Using VASP with PBE, we search for the pressure at which the mean nearest-neighbour distance of MgCu2SiO4 (P-3m1) equals 1.8476 Å within 0.0010 Å. Calculations can only be run at the following settings: 0, 2, 4 and 6 GPa.

The first run, at 0 GPa, gives 1.8615 Å.

The value so far is too high. Since pressure usually brings the atoms closer together, the next setting should be 4 GPa, which gives 1.8475 Å.

The target of 1.8476 Å is met within the tolerance, and the search ends here.

By interpolation between the runs, the setting for exactly 1.8476 Å is about 3.97 GPa.